Using PBEsol in Quantum ESPRESSO, we looked for the biaxial strain in its plane at which the minimum direct gap of PbSeO3 (single layer) equals 3.89 eV to within 0.01 eV. Only the settings -0.75, 0, +0.75 and +1.5 % are available for runs, so the search is limited to these.

The search begins at 0 %, where the value is 3.85 eV. This is too low, and a single run does not tell us which way to go, so a second run is made at +1.5 %. It gives 3.78 eV. Fitting a straight line through the two most recent results gives about −0.86 %, and the nearest setting, −0.75 %, yields 3.89 eV. That is close enough to the target of 3.89 eV, and no further runs are needed.